Calculations with PBE in FLEUR MaX-R8.1 are carried out at several values of the biaxial strain in the (0001) plane until the band gap of Ga2AsP (P3m1) lies within 0.02 eV of 0.68 eV. Structural relaxation had been carried out earlier with PBEsol. The available runs are limited to the settings 0, +0.8, +1.6 and +2.4 %.

A first run at 0 % gives 0.90 eV. At the extreme setting used first, the value was too high. This leaves only the settings on one side to be tried. The run at +1.6 % gives 0.67 eV. This falls within the tolerance of the target, so the search ends.